I want to know at which pressure the lattice parameter c of Hf5NbCN5 (P3m1) reaches 15.54 Å, within 0.01 Å. I answer this with PBE calculations in Quantum ESPRESSO. The available runs cover 0, 4, 8 and 16 GPa and nothing in between.

At 0 GPa the result is 15.69 Å. With the value too high, I used what is known from physics: pressure usually shortens the lattice parameters. That pointed me to 4 GPa, and the run gave 15.61 Å.

Drawing a straight line through the last two results puts the target at about 7.5 GPa. At 8 GPa, the nearest setting I can use, the result is 15.54 Å. That is close enough, so no further runs were needed.